## Searching crystals of space group Pmmn for a target formation energy

Which of 10 crystals of space group Pmmn has a formation energy of -0.3330 eV/atom, within 0.0500 eV/atom? The formation energy is calculated for one candidate at a time with MACE-MPA-0 in MACE 0.3.16.

The following table gives the mean nearest-neighbour distance of the candidates, as obtained in earlier calculations.

```json
[
  {"candidate": "Nb2SiC", "mean nearest-neighbour distance (Å)": 2.253},
  {"candidate": "Cd2SeS", "mean nearest-neighbour distance (Å)": 2.765},
  {"candidate": "HfNb3Ge4", "mean nearest-neighbour distance (Å)": 2.666},
  {"candidate": "Hg2SeS", "mean nearest-neighbour distance (Å)": 2.800},
  {"candidate": "Hf2CN", "mean nearest-neighbour distance (Å)": 2.267},
  {"candidate": "Ni3Si2Ge", "mean nearest-neighbour distance (Å)": 2.367},
  {"candidate": "Al2RuN3", "mean nearest-neighbour distance (Å)": 2.012},
  {"candidate": "HfNbN2", "mean nearest-neighbour distance (Å)": 2.231},
  {"candidate": "Hf2SiC", "mean nearest-neighbour distance (Å)": 2.336},
  {"candidate": "Zn2SeS", "mean nearest-neighbour distance (Å)": 2.566}
]
```

The choice of candidates is guided by earlier results for crystals of space group Pmmn: there, a larger mean nearest-neighbour distance mostly comes with a higher formation energy.

The search begins with Nb2SiC, which gives -0.3928 eV/atom. To bring the value up, the next candidate should have a larger mean nearest-neighbour distance. The choice is Hf2SiC, at 2.336 Å, which gives -0.6648 eV/atom. The calculation for Hf2SiC did not follow the rule of thumb and moved away from the target. This means the mean nearest-neighbour distance does not account for everything, and further candidates are tried. Since the value is too low, a candidate with a larger mean nearest-neighbour distance is chosen next. This is Zn2SeS, whose mean nearest-neighbour distance is 2.566 Å, and its result is -0.4583 eV/atom. From the last two points, a straight line predicts a mean nearest-neighbour distance of roughly 2.706 Å. The nearest remaining crystal is HfNb3Ge4, with 2.666 Å. It yields -0.2873 eV/atom. This crystal is the one that was looked for, so the search ends here.